Calculations with PBEsol in VASP 6.6.1 are used to search 13 crystals of space group P-4m2 for one whose maximum zone-centre phonon frequency without LO shift comes to 354.0 cm⁻¹, allowing a deviation of 20.0 cm⁻¹, with one candidate calculated at a time. As a starting point, the table below collects the bulk modulus of each candidate, as obtained in earlier calculations.

| candidate | bulk modulus (GPa) |
|---|---|
| AlInB2N4 | 243.37 |
| Hg4TeS3 | 54.42 |
| CsKMgSe2 | 25.33 |
| ZnCd2HgSe4 | 55.01 |
| Si5Sn3 | 67.86 |
| Al3CuP2S2 | 88.52 |
| Zr3HfO8 | 194.82 |
| Al3CuP2Se2 | 79.03 |
| GaInSb2 | 46.64 |
| Al3CuP2Te2 | 71.79 |
| Al2CO | 155.78 |
| NaAgHgTe2 | 38.86 |
| MgHgS2 | 58.67 |

Previous results for crystals of space group P-4m2 suggest a common trend: where the bulk modulus is higher, the maximum zone-centre phonon frequency without LO shift is mostly higher as well, and the search draws on this.

For the first candidate, NaAgHgTe2, the result is 199.1 cm⁻¹.

The result is too low, so a candidate with a higher bulk modulus is needed, and Al3CuP2Se2, at 79.03 GPa, gives 444.3 cm⁻¹.

Drawing a straight line through the two most recent results places the target near a bulk modulus of 64.24 GPa, so Si5Sn3, the closest of those left at 67.86 GPa, is calculated next and yields 424.1 cm⁻¹.

Since this is too high, a crystal with a lower bulk modulus is taken next: GaInSb2, with a bulk modulus of 46.64 GPa, which gives 201.7 cm⁻¹.

A linear estimate based on the last two results suggests a bulk modulus of about 61.17 GPa. Of the remaining crystals, MgHgS2 (58.67 GPa) lies nearest to this, and its result is 346.9 cm⁻¹.

The search therefore ends with this crystal, which matches the target of 354.0 cm⁻¹ after five runs.